For La4S3O3 (P2/m), we search for the pressure that yields a lattice parameter b of 3.8182 Å within 0.0030 Å, running PET-MAD-S 1.6 calculations in UPET. Runs are available at 0, 1.5, 3, 4.5 and 6 GPa and at no other settings.

The first run, at 1.5 GPa, gives 3.8558 Å.

The current result is too high, and pressure usually shortens the lattice parameters. The next run therefore uses 4.5 GPa and yields 3.8288 Å.

The linear estimate from the last two runs points to about 5.7 GPa. We run the nearest available setting, 6 GPa, and obtain 3.8162 Å.

This is within the tolerance of the target value, so the search ends.